Finding the share of Bi replaced by Sb that gives NaBiSe2 (Fd-3m) a chosen volume per atom

For NaBiSe2 (Fd-3m) I look for the share of Bi replaced by Sb at which the volume per atom comes to 26.267 Å³, within 0.060 Å³, using PBE calculations in GPAW 26.7.0. Runs are possible at 0, 25, 50, 75 and 100 %, and at no other settings.

At 0 % I obtain 27.474 Å³.

My first run used a setting at one end of the range, and the value came out too high. That leaves settings on one side only, so I try 25 % next, which gives 27.174 Å³.

The last step went the right way but not far enough, so I go on to 50 %. This gives 26.872 Å³.

I have not gone far enough yet, although the direction is right. At 75 % I get 26.566 Å³.

A linear estimate based on the last two runs points to about 99 %. At 100 %, the nearest available setting, the result is 26.257 Å³.

This is near enough to 26.267 Å³, and the search is finished.